Among 12 crystals that contain selenium, we look for one with a density of 2.7 g/cm³ ± 0.1 g/cm³. Candidates are calculated one by one with PBEsol in Quantum ESPRESSO 7.5.

The table lists the known mean atomic mass of each candidate.

| candidate | mean atomic mass (u) |
|---|---|
| TaAsSe4 (Cmmm) | 95.29 |
| NbAlSe2O2 (Cmmm) | 51.64 |
| GeSnTeSe (P4mm) | 99.48 |
| MgCdSeS (P3m1) | 61.94 |
| ZrSe2 (P4_2/nmc) | 83.06 |
| MgZn2CdSe4 (Cm) | 72.92 |
| Sc2TeSe2 (I-4m2) | 75.09 |
| PdSe (zinc blende) | 92.70 |
| Na2MgSe2 (P-4m2) | 45.65 |
| MgZn2CdSe4 (Pm) | 72.92 |
| Cd2SeS (R3m) | 83.96 |
| ScInSeS (R3m) | 67.70 |

The choice uses a trend from earlier results for crystals that contain selenium: where the mean atomic mass is higher, the density is mostly higher.

First candidate: PdSe, with 7.0 g/cm³.

Too high, so next a crystal with a lower mean atomic mass: Na2MgSe2, at 45.65 u. It gives 2.7 g/cm³.

This is the crystal sought, and the search stops here after two runs.